## Screening crystals that contain manganese for a target Fermi velocity

Which of 8 crystals that contain manganese has a Fermi velocity of 5.0 ×10⁵ m/s, within 0.2 ×10⁵ m/s? To find out, we calculate the Fermi velocity for one candidate after another with OFR2 in VASP.

We start from the mean nearest-neighbour distance of each candidate, which earlier calculations provide, as shown in the following table.

\begin{tabular}{lrr}
\hline
candidate & structure & mean nearest-neighbour distance (Å) \\
\hline
MnNi & CsCl type & 2.497 \\
MnCo2Sn & Heusler & 2.558 \\
MnAu2Sn & Heusler & 2.866 \\
MnPd2Sn & Heusler & 2.745 \\
MnInCo2 & Heusler & 2.554 \\
MnCo2Pb & Heusler & 2.605 \\
MnAg2Sn & Heusler & 2.854 \\
MnPt2Sn & Heusler & 2.761 \\
\hline
\end{tabular}

Since earlier results for crystals that contain manganese show that those with a larger mean nearest-neighbour distance mostly have a higher Fermi velocity, we let the mean nearest-neighbour distance guide which candidate comes next.

The search begins with MnAg2Sn, at 7.9 ×10⁵ m/s. The target lies below this value. The next crystal should have a smaller mean nearest-neighbour distance, and MnCo2Pb, at 2.605 Å, is chosen. Its result is 5.1 ×10⁵ m/s. Since the result agrees with the target value, 5.0 ×10⁵ m/s, within the tolerance, this is the crystal we wanted.